With PBEsol in the unnamed code, the gap between filled and empty levels of 9 platinum-doped crystals is calculated in turn to find one within 0.08 eV of 2.97 eV.

The distance to the site's neighbours of the candidates, taken from earlier calculations, is listed below.

```
candidate	crystal structure	defect	mean distance to neighbours (Å)
SiO2	P4_2/mnm	Pt-doped, cell of 48 atoms	1.943
PbTiO3	P4mm	Pt-doped, cell of 30 atoms	1.986
GaSb	zinc blende	Pt-doped, cell of 32 atoms	2.555
InGaZnO4	R3m	Pt-doped, cell of 28 atoms	2.035
BaNiO2	Cmcm	Pt-doped, cell of 32 atoms	2.031
CuPN2	I-42d	Pt-doped, cell of 32 atoms	2.157
PbSe	rock salt	Pt-doped, cell of 32 atoms	2.659
ZnS	zinc blende	Pt-doped, cell of 32 atoms	2.356
MgO	rock salt	Pt-doped, cell of 54 atoms	2.237
```

Among platinum-doped crystals, a larger distance to the site's neighbours mostly goes with lower values of gap between filled and empty levels, according to earlier results. The search uses this.

The first candidate is Pt-doped BaNiO2, with a gap between filled and empty levels of 0.21 eV.

The value is too low, so Pt-doped SiO2 is tried next for its smaller distance to the site's neighbours of 1.943 Å. It gives 2.97 eV.

Being close enough to 2.97 eV, this crystal ends the search.